We searched 9 crystals of the NiAs type for one with a lattice parameter a of 4.0050 Å, within 0.0400 Å, computing the lattice parameter a of each candidate in turn with AM05 in VASP. For each candidate the mean atomic mass was known beforehand, as the table shows.

```
candidate  mean atomic mass (u)
NbN                        53.5
MoN                        55.0
MnTe                       91.3
RhSn                      110.8
ZnTe                       96.5
NiS                        45.4
RhBi                      155.9
TiGe                       60.2
MgS                        28.2
```

Among crystals of the NiAs type, a higher mean atomic mass has mostly gone with a larger lattice parameter a in earlier results, and this guides which candidate to try. We started with MgS, which gives 3.6338 Å. As this falls short of the target, we moved to TiGe, a crystal with a higher mean atomic mass (60.2 u), which gives 3.5238 Å. The outcome for TiGe runs against the rule of thumb, showing that the mean atomic mass does not account for everything. The search continued. Since the result is too low, we chose ZnTe, whose mean atomic mass is higher at 96.5 u, and obtained 4.0103 Å. This lies within the tolerance around the target of 4.0050 Å, so this crystal is the one sought, found after three runs.